Finding the strain along [1-100] under uniaxial stress that gives MgCd4Te5 (R3m) a chosen band gap

We want the band gap of MgCd4Te5 (R3m) to come to 1.317 eV, within 0.004 eV, and ask which strain along [1-100] under uniaxial stress achieves this. The answer comes from r2SCAN+rVV10 calculations in the unnamed plane-wave code. We can carry out runs at 0, +0.75, +1.5 and +2.25 % and at no other settings.

We begin at 0 % and obtain 1.403 eV. An extreme setting was used first, and it produced a value above what we want. The search can only go one way from there. The next run, with +1.5 %, gives 1.348 eV. By a straight-line estimate from the two latest runs, we need about +2.35 %. The closest setting is +2.25 %, which gives 1.317 eV. This meets the tolerance, and no further runs are needed.